For Se (P3_121), the minimum direct gap should reach 0.60 eV, within 0.02 eV. The biaxial strain in the (0001) plane needed is found with PBE+D3(BJ) in VASP 6.6.1. The choice is limited to -2, -1, 0, +1 and +2 %, since runs are possible only there.

At 0 %, the first run gives 0.50 eV. Too low, but a single run gives no direction. A second run at +1 % gives 0.60 eV. The result is within the tolerance, and no further run is needed.